## Pressure needed for a chosen mean nearest-neighbour distance in In2Ge2O7 (C2/m)

Which pressure brings the mean nearest-neighbour distance of In2Ge2O7 (C2/m) to 1.8310 Å? We accept results within 0.0020 Å. Each run is done with UPET at the PET-OMat-S level. Only the settings 0, 3, 6 and 12 GPa are available for runs.

Run 1 is at 12 GPa and gives 1.8075 Å. So far the result is too low. From physics, pressure usually brings the atoms closer together. The next setting is chosen on the side this points to. 6 GPa gives 1.8215 Å.

A linear estimate from the last two points puts the target near 1.9 GPa. We run 3 GPa, the closest setting. It gives 1.8297 Å. That is close enough to 1.8310 Å. We stop after three runs.